I wanted to find the biaxial strain in the (11-20) plane at which the density of Ti4VN5 (R-3m) reaches 5.39 g/cm³, within 0.01 g/cm³, using MACE-MPA-0 calculations in MACE. Calculations can be carried out at 0, +0.75, +1.5 and +2.25 % and at no other setting.

I began with a run at 0 %, which gave 5.55 g/cm³. The last value was too high. Because stretching a crystal usually lowers its density, I chose +1.5 % for the next run, and it gave 5.45 g/cm³. From a straight line through the last two runs I expected the target near +2.40 %. The run at +2.25 %, the nearest setting, gave 5.40 g/cm³. The result lies within the tolerance of the target, so no further runs are needed.